The mean nearest-neighbour distance of SrPtSb (P-6m2) depends on the biaxial strain in the (0001) plane. We seek the setting that gives 2.8900 Å, within 0.0020 Å, using calculations with PBEsol in the unnamed plane-wave code. Runs may be carried out at -0.75, 0, +0.75 and +1.5 %, and at no other settings.

The first run, at 0 %, gives 2.8773 Å. As the value found so far is too low and stretching a crystal usually moves its atoms apart, the search continues with +0.75 %. The result at this setting is 2.8901 Å. This lies within the tolerance of the target, and the search ends here after two runs. An interpolation between the runs places the exact value 2.8900 Å at roughly +0.744 %.